We determine the biaxial strain in the (100) plane at which Fe2PdPt (P4/mmm) attains a Fermi velocity of 4.29 ×10⁵ m/s to within 0.01 ×10⁵ m/s, using PBE in FLEUR. The structures used here were obtained from an earlier relaxation with PBEsol. Runs can be carried out only at -3, -2, -1 and 0 %, with no intermediate settings.

The search begins at 0 %, with a result of 4.33 ×10⁵ m/s.
The opening run at the edge of the range produced a value that is too high. With one side excluded, the search continues at −1 %, which yields 4.29 ×10⁵ m/s.
No further adjustment is required, as this result meets the tolerance.